We look for the pressure that brings the density of LiCuCl2 (R-3m) to 3.602 g/cm³ within 0.040 g/cm³, using PBE in CP2K. The set of possible settings consists of 0, 3, 6, 9 and 12 GPa and nothing in between.

The search begins at 0 GPa, which gives 3.389 g/cm³.

The current result is too low. We use the fact that pressure raises the density and choose 3 GPa as the next setting. This run gives 3.609 g/cm³. The result meets the target 3.602 g/cm³ within the tolerance, and we stop here after two runs.